The mean nearest-neighbour distance of ZnTe (wurtzite) as a function of biaxial strain in the (10-10) plane

Target: a mean nearest-neighbour distance of 2.6257 Å for ZnTe (wurtzite), within 0.0020 Å. Setting: biaxial strain in the (10-10) plane. Method: r2SCAN in VASP. Calculations are available only at -2.4, -1.6, -0.8 and 0 %.

The search begins at 0 %, with a result of 2.6467 Å.

The value so far is too high. Since stretching a crystal usually moves its atoms apart, the next run uses -0.8 %. It gives 2.6367 Å.

The last two runs suggest, by a straight line, about -1.68 %. The closest setting we can use is -1.6 %. It yields 2.6244 Å.

The tolerance is met, and the search ends here.